Which of 9 crystals that contain zinc had a maximum zone-centre phonon frequency without LO shift of 502 cm⁻¹, within 9 cm⁻¹? To find out, we calculated the maximum zone-centre phonon frequency without LO shift of one candidate at a time, using optPBE-vdW in VASP. Earlier calculations had given us the bulk modulus for each candidate. The table below lists them.

```
candidate           bulk modulus (GPa)
ZnBeTe2 (P3m1)                   47.80
NaZn2AlTe4 (I-42m)               34.24
Zn2GaPN4 (I-4)                  174.52
ZnAlSeN (R3m)                    98.92
Zn2AlAuTe4 (I-42m)               44.36
Zn3Be2Se4S (I-4m2)               64.88
Zn2AlAgTe4 (I-42m)               41.75
ZnAlSbSe (R3m)                   47.91
ZnAlPSe (R3m)                    67.76
```

From earlier results we knew that, for crystals that contain zinc, the maximum zone-centre phonon frequency without LO shift mostly rose with the bulk modulus. So when we needed a higher maximum zone-centre phonon frequency without LO shift, we looked at candidates with a higher bulk modulus.

We began with Zn2AlAgTe4 and obtained a maximum zone-centre phonon frequency without LO shift of 295 cm⁻¹.

The result was below the target. We therefore picked ZnAlSeN, with a higher bulk modulus of 98.92 GPa, and got 505 cm⁻¹.

That was close enough, and we had found the crystal we were after.